Finding among crystals that contain zinc a crystal with a given maximum zone-centre phonon frequency without LO shift

Which of 9 crystals that contain zinc has a maximum zone-centre phonon frequency without LO shift of 532.2 cm⁻¹, within 10.0 cm⁻¹? The maximum zone-centre phonon frequency without LO shift is calculated for one candidate at a time with SevenNet-0 in SevenNet. The search is guided by the mean atomic mass, which is known for each candidate and listed here.

| candidate | structure | mean atomic mass (u) |
|---|---|---|
| Zn2Hg2SeS3 | P3m1 | 88.39 |
| Ba4ZnCdSn2 | R-3m | 120.57 |
| ZnBe2Cd2Te5 | R3m | 94.62 |
| Zn2SeS | P3m1 | 60.45 |
| Zn4Te2SeS | Pm | 78.47 |
| ZnSnBi2O6 | R3 | 69.80 |
| Zn5CuO6 | P3m1 | 40.54 |
| ZnBeS2 | I-42d | 34.63 |
| ZnTe | zinc blende | 96.49 |

Among crystals that contain zinc, a higher mean atomic mass has mostly gone with a lower maximum zone-centre phonon frequency without LO shift in earlier results. This trend guides the choice of candidates.

1. Starting with Zn5CuO6, the calculated maximum zone-centre phonon frequency without LO shift is 516.0 cm⁻¹.
2. Because the value is too low, the search turns to ZnBeS2, which has a lower mean atomic mass (34.63 u). The calculation gives 525.5 cm⁻¹.

This value matches 532.2 cm⁻¹ within the tolerance, so this crystal is the one that was looked for.